**Search among crystals that contain gold for a target density of states near the Fermi level**

Among 10 crystals that contain gold, one with a density of states near the Fermi level of 0.329 states/eV per atom is sought. The tolerance is 0.010 states/eV per atom. Candidates are calculated one after another with PBE+SOC in GPAW. Atomic positions and cells were relaxed beforehand with PBEsol.

For every candidate, the mean atomic mass is already known. It is given in the table below.

```
candidate             mean atomic mass (u)
Hf2Au (I4/mmm)                       184.7
Lu4Ag2AuIr (R-3m)                    163.1
In4Au (C2/m)                         131.2
In3Cu4Au (P-6m2)                      99.5
Al2Au (antifluorite)                  83.6
AlAuTe2 (R3m)                        119.8
Lu4Ag2AuPt (R-3m)                    163.5
NiAuPdSn (P3m1)                      120.2
CuAuSb2 (P-3m1)                      126.0
AlAuSe2 (R3m)                         95.5
```

For crystals that contain gold, earlier results link mean atomic mass and density of states near the Fermi level. A higher value of one mostly comes with a higher value of the other. The choice of candidates follows this. CuAuSb2 is calculated first. It gives 0.426 states/eV per atom. The value is above the target. The next candidate should have a lower mean atomic mass. In3Cu4Au has 99.5 u, and it gives 0.328 states/eV per atom. The result matches the target of 0.329 states/eV per atom within the tolerance. The search ends with this crystal.